Target: an ionisation energy of 4.58 eV, within 0.20 eV, for one of 11 films with (110) faces. Calculations are done one at a time with HSE06 in the unnamed plane-wave code. Relaxation of the structures was done separately, with r2SCAN, before the runs listed here.

The table below gives the band gap of the candidates as found in earlier calculations.

```json
[
  {"candidate": "Mg2Ge(110)", "crystal structure": "antifluorite", "film": "13.5 Å", "band gap (eV)": 0.78},
  {"candidate": "Li2VO2F(110)", "crystal structure": "C2/m", "film": "7.9 Å", "band gap (eV)": 1.84},
  {"candidate": "BeSnSb2(110)", "crystal structure": "I-42d", "film": "19.2 Å", "band gap (eV)": 0.45},
  {"candidate": "HfO2(110)", "crystal structure": "P4_2/mnm", "film": "10.4 Å", "band gap (eV)": 4.40},
  {"candidate": "Hf2InPt2Sb(110)", "crystal structure": "I-42d", "film": "4.5 Å", "band gap (eV)": 0.29},
  {"candidate": "TiNiGe(110)", "crystal structure": "half-Heusler", "film": "7.9 Å", "band gap (eV)": 0.41},
  {"candidate": "TaCrO4(110)", "crystal structure": "I4_1md", "film": "4.6 Å", "band gap (eV)": 3.63},
  {"candidate": "AlN(110)", "crystal structure": "zinc blende", "film": "13.9 Å", "band gap (eV)": 3.96},
  {"candidate": "Ti2GaPt2Sb(110)", "crystal structure": "I-42d", "film": "10.7 Å", "band gap (eV)": 0.23},
  {"candidate": "BiAsSe(110)", "crystal structure": "Pnma", "film": "5.2 Å", "band gap (eV)": 1.52},
  {"candidate": "LaNiBi(110)", "crystal structure": "half-Heusler", "film": "11.7 Å", "band gap (eV)": 0.42}
]
```

Among films with (110) faces, a larger band gap mostly goes with a higher ionisation energy, according to earlier results. The choice follows this.

1. For Mg2Ge(110), taken first, the ionisation energy is 4.06 eV.
2. The result lies below the target. The next candidate therefore has a larger band gap: BiAsSe(110), at 1.52 eV, which gives 4.60 eV.

This is the crystal that was looked for, so the search stops here.